Screening crystals of space group Cm that contain oxygen for a chosen band gap

The search covers 10 crystals of space group Cm that contain oxygen, looking for a band gap of 5.7 eV within 0.1 eV, and each candidate is calculated individually with G0W0@PBE in VASP. These calculations start from structures that had already been relaxed with PBEsol.

The table below gives the mean atomic mass of each candidate, which is already available.

```
candidate   mean atomic mass (u)
Na4SiGeO6                   24.1
In2SiGeO7                   40.2
NaLiMgGeO4                  23.9
KPH2SO3                     19.0
Al2SiGeO7                   24.2
Ga2SiGeO7                   32.0
Cs2IBrO6                    56.9
SiGeN2O                     28.9
ZrHfTi2O8                   41.1
TaNbO5                      50.6
```

In earlier results for crystals of space group Cm that contain oxygen, those with a higher mean atomic mass have mostly had a smaller band gap, and this guides the choice here.

First up is In2SiGeO7, with a result of 4.4 eV. As the result lies below the target, the search continues with Al2SiGeO7, where the mean atomic mass is lower at 24.2 u, and obtains 6.5 eV. A straight line through the last two results puts the target at a mean atomic mass of about 30.3 u. Of the remaining candidates, SiGeN2O comes closest at 28.9 u, and it gives 5.7 eV. This crystal fits the requirement, so no further candidates need to be checked.